This section searches 9 crystals of space group R3 that contain sulfur for one with a maximum zone-centre phonon frequency without LO shift of 363 cm⁻¹, within 6 cm⁻¹, calculating one candidate at a time with PBEsol in the unnamed code.

For each candidate, the table gives the known mean atomic mass.

```
candidate     mean atomic mass (u)
Mg2GeSnS6                    43.23
AlGa2InS6                    47.36
LiTa2AgS6                    66.91
Cu6Hg3As4S12                 66.70
Zn6Se5S                      68.27
AlGaIn2S6                    51.87
Ni3SO6                       30.41
Hg6Se5S                     135.87
Mg6Se5S                      47.73
```

In earlier results for crystals of space group R3 that contain sulfur, those with a higher mean atomic mass were mostly the ones with a lower maximum zone-centre phonon frequency without LO shift. This is used to pick the next candidate.

1. First comes AlGa2InS6, whose maximum zone-centre phonon frequency without LO shift comes out as 373 cm⁻¹.
2. For AlGaIn2S6, chosen for its higher mean atomic mass of 51.87 u after a result that was too high, the calculation gives 361 cm⁻¹.

Since the result falls within the tolerance of the target, this crystal is the answer and the search ends.